Finding the pressure at which ZnPbSeS (P3m1) reaches a target lattice parameter c

The lattice parameter c of ZnPbSeS (P3m1) should come to 22.98 Å, within 0.03 Å. Calculations in VASP with PBE show at which pressure this happens. Runs are possible only at 0, 2, 4 and 6 GPa.

The first run, at 0 GPa, gives 23.60 Å. The value so far is too high. Since pressure usually shortens the lattice parameters, the next run uses 4 GPa. It gives 23.09 Å. The change points the right way but falls short. We continue to 6 GPa and get 22.96 Å. This meets the target of 22.98 Å within the tolerance, and the search stops.